# Computational search for a given minimum direct gap in crystals of space group R3m that contain sulfur

Among 16 crystals of space group R3m that contain sulfur, one with a minimum direct gap of 0.96 eV, within 0.07 eV, is sought. The minimum direct gap is calculated for one candidate at a time at the PBE level with VASP. All calculations were carried out on structures previously relaxed with PBEsol.

Known values of the mean atomic mass are given for all candidates in the following table.

| candidate | mean atomic mass (u) |
|---|---|
| ZnS | 48.7 |
| Pb5Te2Se2S | 148.1 |
| Pb5TeSeS3 | 133.9 |
| GeSnTeS | 87.8 |
| Zn2Cd3Se2S3 | 72.2 |
| SnPbTeS | 121.4 |
| Zn5Te2Se2S | 77.2 |
| Be3CdSeS3 | 39.3 |
| Zn2SeS | 60.4 |
| GeSnSeS | 75.6 |
| PtSn3SeS7 | 71.2 |
| Zn5Se2S3 | 58.1 |
| CdPbSeS | 107.7 |
| ZnHgSeS | 94.3 |
| ZrSnS3 | 61.2 |
| Mg2Zn2CdS5 | 45.2 |

For crystals of space group R3m that contain sulfur, it is known from earlier results that the minimum direct gap is mostly smaller where the mean atomic mass is higher. This relation is applied when candidates are chosen. A value of 1.05 eV is obtained for Be3CdSeS3, the first candidate. As the result is too high, ZnS is calculated next, its mean atomic mass of 48.7 u being higher. It yields 2.27 eV. Contrary to expectation, the result for ZnS departs further from the target. The mean atomic mass thus provides only a partial guide, and the search goes on. As the result is too high, CdPbSeS is calculated next, its mean atomic mass of 107.7 u being higher. It yields 0.93 eV. This result is within the tolerance, so this crystal was identified as the one sought.